The question is at which biaxial strain in the (0001) plane the effective electron mass of MgZrB2O6 (R-3) reaches 2.189 mₑ, within 0.010 mₑ, and GLLB-SC calculations in GPAW 26.7.0 are used to find it. These calculations start from structures that had already been relaxed with PBEsol. The calculations can only be done at -2.25, -1.5, -0.75 and 0 %, not at values in between.

At 0 %, the first result is 2.125 mₑ.

The first run used the setting at the very end of the range, and its result was too low, so the search continued with the settings on the only side left, beginning with -0.75 %. It gave 2.184 mₑ. That falls within the tolerance, so no further runs are needed.